## Which of the crystals of space group Pm has the wanted density?

I searched 9 crystals of space group Pm for one with a density of 4.91 g/cm³, allowing 0.20 g/cm³ either way. The density of each candidate came from a separate r2SCAN+rVV10 calculation in the unnamed plane-wave code. Before starting, we already had the mean atomic mass for all candidates, given in the following table.

```
candidate,mean atomic mass (u)
Ni3PdSi4,49
Sb4Te4SeS,111
CrMoSO5,33
Ge2SeS,64
Ta2Mo2Te7Se,127
ZnSnS2,62
AlGa2SbAs2,73
Co3Mo3Si2Sn2,76
HfGeSn2O8,51
```

The choice is guided by earlier results for crystals of space group Pm: in those, a higher mean atomic mass mostly came with a higher density.

For the first run I took ZnSnS2, and the result is 4.04 g/cm³. This is less than the target, which points toward a higher mean atomic mass. Co3Mo3Si2Sn2, with 76 u, gives 8.35 g/cm³. The last two results, joined by a straight line, reach the target at a mean atomic mass near 65 u. Ge2SeS is the nearest remaining candidate, at 64 u, and comes out at 4.73 g/cm³. That is close enough to 4.91 g/cm³, so the search stops with this crystal.